Using SevenNet-l3i5 in SevenNet, candidates from 12 crystals of three elements are calculated one after the other until one has a formation energy within 0.0600 eV/atom of -1.5322 eV/atom.

Below, each candidate with its mean atomic mass, which is known beforehand.

```
candidate  structure  mean atomic mass (u)
Sc6NiTe2       P-62m                    65
TaCo6W         P-6m2                    90
AlTlSb2        P-4m2                   119
CaCo2Ge2      I4/mmm                    61
Ti4P2C         P-62m                    38
Fe2Ni9Pt        Cmmm                    70
CaZrO3          Pnma                    36
CuGeP2         I-42d                    50
Cr2MoSi6        C222                    41
Ti3CN2         P-3m1                    31
CdSnSb2          R3m                   119
VCo3N          Pm-3m                    48
```

For crystals of three elements, past results show a higher mean atomic mass usually together with a higher formation energy. Candidates are picked accordingly.

First candidate: CaCo2Ge2, with a formation energy of -0.4941 eV/atom. The result lies above the target, so the search moves to a lower mean atomic mass. Ti3CN2, at 31 u, gives -1.5031 eV/atom. Close enough to -1.5322 eV/atom. This crystal is the one, found after two runs.